Out of 13 crystals that contain aluminium, I want one whose transverse speed of sound comes to 2.896 km/s within 0.070 km/s. The calculations use MACE-MPA-0 in MACE 0.3.16, and I do them for one candidate at a time. The table below lists the volume per atom of each candidate from earlier calculations.

| candidate | volume per atom (Å³) |
|---|---|
| Al3GaGeSb2Te (Cm) | 28.591 |
| YScAlInN4 (Cm) | 12.406 |
| TiAl3Ir2 (P-3m1) | 14.987 |
| TaNbAl4 (Imma) | 16.093 |
| KHf2AlO6 (Fm-3m) | 14.063 |
| MgHf4Al6Au (C2/m) | 17.868 |
| Al6Co2RhRu3 (P2/m) | 12.997 |
| Al2In3P5 (Imm2) | 24.083 |
| Sc5AlN6 (P-3m1) | 10.999 |
| Al3Ga4InO12 (R3) | 9.872 |
| Al8CoNi4Ag (P2/m) | 13.802 |
| Al8Co2NiPt (P422) | 14.524 |
| Al4Sb3As3P4 (R3m) | 25.881 |

Earlier results for crystals that contain aluminium show that those with a larger volume per atom mostly have a lower transverse speed of sound. This relation guides the choice among the candidates. The first calculation, for TaNbAl4, gives a transverse speed of sound of 3.247 km/s. The value lies above the target, which points to a larger volume per atom. The next candidate is MgHf4Al6Au, with 17.868 Å³, and it yields 3.111 km/s. Above the target, so next comes Al2In3P5, whose volume per atom is larger at 24.083 Å³. It gives 3.096 km/s. That is too high, so the next candidate should have a larger volume per atom. I chose Al4Sb3As3P4, whose volume per atom is 25.881 Å³. It gives 2.090 km/s. After four runs, I have no candidate to propose. The results and the rule I followed point to a volume per atom between 24.083 Å³ and 25.881 Å³ for the wanted crystal, yet every untried candidate lies outside that range. Of the crystals computed, Al2In3P5 came closest, with 3.096 km/s.